The question is at which strain along [110] under uniaxial stress the volume per atom of Lu2MnS4 (spinel) reaches 22.270 Å³, within 0.005 Å³. I answered it with PBEsol calculations in VASP. The runs are limited to 0, +0.5, +1 and +1.5 %.

At 0 %, the first result is 22.168 Å³. Right now the value is too low. Since stretching a crystal usually gives it more volume, I moved to +1 %. The value there is 22.238 Å³. From the last two runs, a linear estimate gives about +1.46 %. The closest available choice is +1.5 %. The result there is 22.272 Å³. That is within the tolerance, so the search stops here.